Among 11 films with (010) faces, we look for one with an ionisation energy of 4.2 eV, to within 0.1 eV. Candidates are calculated one after another with HSE06@PBE in GPAW. All calculations start from structures that had been relaxed with r2SCAN. Previous calculations supply the band gap for all candidates. They are collected in the following table.

```
candidate,crystal structure,film,band gap (eV)
ZrHfSe4(010),P2_1/m,7.9 Å,1.8
MgHf2O5(010),Cmcm,10.3 Å,5.1
GaAlN2(010),Cm,6.3 Å,3.6
AlIn2As2P(010),Imm2,6.2 Å,1.2
HfO2(010),P2_1/c,5.2 Å,3.5
TaTlS3(010),Pnma,3.5 Å,2.4
TaNbO5(010),P2_1/m,9.6 Å,4.1
Ta2O5(010),Cmmm,13.0 Å,2.8
CaLiN(010),Pnma,7.3 Å,1.7
GaAlAs2(010),Cm,8.0 Å,2.3
Cd3Te2Se(010),Imm2,6.7 Å,2.2
```

Earlier results for films with (010) faces show that those with a larger band gap mostly have a higher ionisation energy. This guides the choice of the next candidate. The calculation for TaTlS3(010), the first candidate, gives 6.9 eV. This is too high, so the next candidate has a smaller band gap: CaLiN(010), at 1.7 eV. It gives 3.8 eV. A straight line through the last two points reaches the target at a band gap near 1.8 eV. Closest among the rest is ZrHfSe4(010), with 1.8 eV, giving 5.6 eV. Outcome of the search: no crystal found. The guiding rule, applied to the data collected, narrows the band gap of the wanted crystal to the range from 1.7 eV to 1.8 eV. No candidate left untried has a band gap inside it. Closest so far: CaLiN(010), at 3.8 eV.